This section searches 12 crystals of space group P-3m1 for one with a mean nearest-neighbour distance of 2.083 Å. A deviation of 0.040 Å is allowed. Each candidate is calculated separately with PBE in the unnamed code.

Each candidate has a known mean atomic mass. These values are given below.

| candidate | mean atomic mass (u) |
|---|---|
| BaEuSi4 | 67 |
| NbAlN2 | 37 |
| Li2BrCl | 32 |
| TaWN2 | 98 |
| CoNiP2 | 45 |
| Cs2PtC2 | 97 |
| MgHfCu2S4 | 57 |
| LaGa2BiO6 | 58 |
| ZnPb2Te2Se | 136 |
| Cs2TlPb3I9 | 149 |
| AuPdSn2 | 135 |
| YScAl2O6 | 28 |

We use a trend to guide the search. For crystals of space group P-3m1, earlier results link a higher mean atomic mass to a larger mean nearest-neighbour distance in most cases.

1. The first crystal to be calculated is ZnPb2Te2Se. It gives 3.015 Å.
2. The last result is above the target. So I looked for a lower mean atomic mass. NbAlN2 has a mean atomic mass of 37 u and gives 2.098 Å.

The target of 2.083 Å is met within the tolerance. The search over crystals took two runs.